Aim: the biaxial strain in the (001) plane that brings the strain normal to the plane of PbS (rock salt) to -0.245 %, within 0.030 %. Method: PBE in VASP. My calculations are restricted to the settings -1, -0.5, +0.5 and +1 %, so I cannot evaluate any value in between.

Run 1 is at -0.5 %. It gives 0.134 %. So far the value is too high. It is known that a crystal that is stretched in a plane usually gets thinner across it. I therefore choose +0.5 % as the next setting and obtain -0.133 %.

Drawing a straight line through the last two runs puts the target at roughly +0.92 %. I take +1 %, the nearest available, and get -0.264 %. The result lies within the tolerance. I end the search after three runs.